Which thickness of a film with (110) faces gives CsAu (CsCl type) the minimum direct gap I want

This page records a search for the thickness of a film with (110) faces that brings the minimum direct gap of CsAu (CsCl type) to 1.331 eV (tolerance 0.030 eV), using PBEsol in VASP. All structures come from an earlier relaxation with PBE. The only settings available for runs are 6.2, 9.3, 12.4 and 15.5 Å.

I started at 12.4 Å, which gives 1.431 eV. Since the result is too high and I could not yet tell which way to move, I tried 6.2 Å: 1.909 eV. This went the wrong way, and the next run is at 15.5 Å instead, with 1.335 eV. This lies within the tolerance, which ends the search after three runs.